The question for HfTi2CrN4 (Pmmm) is which biaxial strain in the (001) plane gives a strain normal to the plane of −1.02 % within 0.10 %. Runs with MACE-MPA-0 in MACE 0.3.16 settle it. The setting can take the values -2, -1, +1 and +2 %, and runs at intermediate settings are not possible.

At −2 %, the first result is 1.65 %.

Setting −1 % is tried next and gives 0.77 %. The choice follows from the last result being too high, since a crystal that is stretched in a plane usually gets thinner across it.

From the last two runs, a linear estimate gives +1.0 %. At +1 %, the closest available setting, the result is −0.70 %.

Going further in the same direction, the run at +2 % gives −1.35 %.

No setting meets the tolerance. The target of −1.02 % lies between the results for +1 % and +2 %, which are neighbouring settings, but neither is close enough. The nearer one is +1 %, with −0.70 %. A straight line between the two results reaches the target at about +1.5 %.